## A search among crystals of three elements for a given Debye temperature

The goal is a Debye temperature of 396.3 K, within 20.0 K. We test 12 crystals of three elements one by one, using LDA in the unnamed code.

The volume per atom of the candidates, from earlier calculations, is listed below.

```
candidate  structure  volume per atom (Å³)
Ta2VN3           R32                   9.8
Li8GeO6       P6_3cm                   8.8
AlOs2Mo      Heusler                  13.9
Pd2As3P           P1                  18.1
Cs3TaO8        I-42m                  17.3
Sn2SeS3         R-3m                  23.2
Ta2WN3           R32                  10.2
ZnCd3Te4       P-43m                  31.3
Rb3TaO8        I-42m                  15.3
ScAlO3           R-3                   9.7
ScInO3           R-3                  11.8
Si7Ge8Sn       F-43m                  21.6
```

Among crystals of three elements, those with a larger volume per atom mostly have a lower Debye temperature, according to earlier results. The search uses this trend.

The first candidate is Li8GeO6. Its Debye temperature comes out at 723.6 K. Since the value is too high, we try Cs3TaO8. Its volume per atom of 17.3 Å³ is larger. The result is 204.8 K. A straight line gives about 14.2 Å³ for the volume per atom. Among the remaining crystals, AlOs2Mo (13.9 Å³) is nearest. The result is 398.8 K. With 398.8 K, AlOs2Mo meets the target.